The question was at which biaxial strain in the (001) plane the density of VIrSi2 (Pmc2_1) would reach 9.47 g/cm³, within 0.01 g/cm³. Calculations with r2SCAN in VASP were used to answer it. No settings other than -3, -2, -1 and 0 % could be used for the runs.

The search began at 0 %, where the value came out at 9.28 g/cm³. The value obtained so far was too low. Since stretching a crystal usually lowers its density, the next run used −1 %, which gave 9.35 g/cm³. A straight line through the last two runs reached the target at about −2.7 %. The nearest available setting was −3 %, which gave 9.47 g/cm³. With this value inside the tolerance, the search was complete after three runs.